Here the target is a volume per atom of 17.79 Å³, within 0.60 Å³. There are 12 crystals of three elements to choose from. We work through them one at a time with PBE+D3(BJ) in the unnamed code. We start from the mean atomic mass, which is known for all candidates:

```
candidate  structure  mean atomic mass (u)
WPI           P6_3mc                 113.9
Li2Nb4O11       C2/m                  33.0
Ga3InTe4        P3m1                 104.3
MgH2O2         P-3m1                  11.7
GeSeS          P-3m1                  61.2
Ta2Br5Cl3         Cm                  86.8
CuAsBr4         C2/m                  76.3
TiPS3            R-3                  35.0
AlCuSe2         R-3m                  62.1
In2SeS          P3m1                  85.2
TaGaTe4         P2/m                 126.8
BiSbS3        P2_1/m                  85.4
```

Among crystals of three elements, a higher mean atomic mass mostly goes with a larger volume per atom. We use this to choose the next candidate. First up is WPI, with a result of 19.96 Å³. That is too high. So we pick a crystal with a lower mean atomic mass: Ga3InTe4, whose mean atomic mass is 104.3 u. It gives 31.25 Å³. This goes the wrong way. Ga3InTe4 breaks the rule of thumb, which shows that the mean atomic mass alone does not decide. The search continues. A lower mean atomic mass should bring the value down. So we try Li2Nb4O11, at 33.0 u. The result is 13.31 Å³. A straight line through the last two results puts the target at a mean atomic mass of about 50.8 u. Of the candidates left, GeSeS comes nearest, at 61.2 u, and it gave 20.84 Å³. The result is above the target. We move to TiPS3, with a lower mean atomic mass of 35.0 u. Its result is 18.12 Å³. The search ends here. This crystal is the one.